The search covers 8 sulfur-doped crystals, with the goal of a maximum gap near the Fermi level of 1.01 eV to within 0.05 eV. Candidates are calculated one by one with LDA as implemented in Quantum ESPRESSO 7.5. The table below lists the change in volume per atom of each candidate, taken from earlier calculations.

| candidate | crystal structure | defect | change in volume (%) |
|---|---|---|---|
| Al2AsP | P-4m2 | S-doped, cell of 32 atoms | -1.25 |
| Si3N4 | P31c | S-doped, cell of 28 atoms | 4.21 |
| BaCaCl2F2 | P4mm | S-doped, cell of 24 atoms | 7.28 |
| HfSn3O8 | C2/m | S-doped, cell of 24 atoms | 3.74 |
| GaAl3N4 | P3m1 | S-doped, cell of 32 atoms | 4.35 |
| ScAlInN3 | P3m1 | S-doped, cell of 24 atoms | 4.88 |
| AlGaIn2O6 | P-6m2 | S-doped, cell of 40 atoms | 3.08 |
| Si3Ge3N8 | Pm | S-doped, cell of 28 atoms | 0.55 |

For sulfur-doped crystals, earlier results show a general trend: where the change in volume per atom is larger, the maximum gap near the Fermi level is mostly larger. This trend guides the choice.

For the first candidate, S-doped GaAl3N4, the calculated maximum gap near the Fermi level is 2.59 eV.

The result lies above the target, so the search turns to S-doped Al2AsP, whose change in volume per atom of -1.25 % is smaller. Its calculated value is 1.00 eV.

This is close enough to the target of 1.01 eV, and the search among the crystals ends here.